# Ti2NiPtSi4 (Pm): the share of Si replaced by Bi required for a prescribed density of states near the Fermi level

We sought the share of Si replaced by Bi at which the density of states near the Fermi level of Ti2NiPtSi4 (Pm) reaches 0.632 states/eV per atom, within 0.010 states/eV per atom, using PBE calculations in VASP 6.6.1. Runs can be carried out only at 0, 6.25, 12.5 and 25 %, with no intermediate settings.

We began at 0 %, which yields 0.443 states/eV per atom.

With the first run placed at one end of the range of settings and its result too low, all remaining candidates lie on a single side. Among them, 12.5 % comes next, and it gives 0.636 states/eV per atom.

With this result inside the tolerance, the search stops, having taken two runs in total.